This search looks for the biaxial strain in the (0001) plane that gives GeC (wurtzite) a birefringence of 0.102, within 0.003. Each run is a calculation with PBEsol in VASP. Runs were possible at a fixed set of values, namely -2.25, -1.5, -0.75 and 0 %.

The first run, at 0 %, gives 0.060. The first run sat at one end of the range of settings, and its result came out too low. That leaves settings on one side only. The next run, at -0.75 %, gives 0.082. Drawing a straight line through the last two results points to about -1.43 %. The closest setting we can use is -1.5 %. It gives 0.103. The value falls within the tolerance. With three runs, the search is complete.